Search over share of Ge replaced by Sn for a set in-plane Young's modulus of GeC (single layer)

Search for the share of Ge replaced by Sn that brings the in-plane Young's modulus of GeC (single layer) to 106 N/m, within 2 N/m, using PBEsol calculations in GPAW. Only 0, 25, 50, 75 and 100 % can be run, and nothing else is available.

The first calculation, at 0 %, comes out at 145 N/m. An end setting was used first and its value is too high. Only one side is left to search, and 25 % comes next, with 129 N/m.

A straight line through the last two runs reaches the target at about 61 %. Nearest available setting is 50 %, which gives 117 N/m. From a linear estimate the target lies at about 73 %. The run at 75 %, as near as is available, gives 107 N/m. This is close enough to 106 N/m, so the search ends here, after four runs.